So for K2TeCl6 (Fm-3m), we're looking for the pressure where the band gap comes out at 3.394 eV, within 0.020 eV. The runs are B3LYP, done in the unnamed code. The structures weren't relaxed with the same method. That was done beforehand with PBEsol. We can't pick any setting we like. We can run at 0, 1, 2 and 4 GPa, and only there.

First run: 4 GPa. Result: 3.236 eV.

Too low at the extreme setting. So we can drop that end and look only the other way. 1 GPa is next. The result is 3.476 eV.

The straight line through the last two results reaches the target near 2.0 GPa. So next is 2 GPa, the closest we have. That gives 3.381 eV.

Close enough to 3.394 eV. We can stop.